Finding the biaxial strain in the (001) plane that gives CoSi2 (fluorite) the wanted in-plane stress

Here we search for the biaxial strain in the (001) plane that gives CoSi2 (fluorite) an in-plane stress of 4.01 GPa, within 0.40 GPa. Each run is a calculation with PET-OMat-S in UPET. The available settings are -2, -1, +1 and +2 %, and runs can only be done at these values.

Our first run is at -2 %. It gives -4.88 GPa. So far the value is too low. Here some physics helps: more stretching needs more tensile stress. Following that, we try +1 % and get 2.33 GPa.

With a straight line through the two latest results, we expect the target near +1.7 %. The nearest setting we have is +2 %, and there we get 4.06 GPa. This result is within the tolerance, and we are done after three runs.